# Exercise: choosing from crystals that contain boron by band gap

The exercise asked which of 11 crystals that contain boron had a band gap of 0.9 eV, within 0.2 eV. The band gap was calculated with HSE03 in VASP 6.6.1, one candidate at a time. Before these calculations, the crystal structures had been relaxed with PBEsol. Before any runs were made, the mean atomic mass of every candidate was available, and the table listed it.

\begin{tabular}{lrr}
\hline
candidate & structure & mean atomic mass (u) \\
\hline
ScAlB2N4 & P3m1 & 19 \\
Al3BAs4 & Amm2 & 49 \\
Ga2BAs3 & P3m1 & 63 \\
BN & wurtzite & 12 \\
B2SbN & P-4m2 & 39 \\
VCd2BO6 & R3 & 38 \\
GaBAs2 & R3m & 58 \\
AlGa2BP4 & P-42m & 38 \\
BN & zinc blende & 12 \\
InBSbP & Pmm2 & 70 \\
Ca2VBO6 & R3 & 24 \\
\hline
\end{tabular}

Earlier data on crystals that contain boron showed a higher mean atomic mass mostly paired with a smaller band gap. The next candidate was chosen with this in mind.

1. We began with InBSbP and obtained 0.0 eV.
2. The last value fell short of the target, so Ga2BAs3, with its lower mean atomic mass of 63 u, was calculated next, giving 0.6 eV.
3. The linear estimate from the last two runs was a mean atomic mass of about 60 u. Among the crystals left, GaBAs2, at 58 u, was nearest, and its calculation gave 0.8 eV.

This crystal met the target within the tolerance, and the search ended after three runs.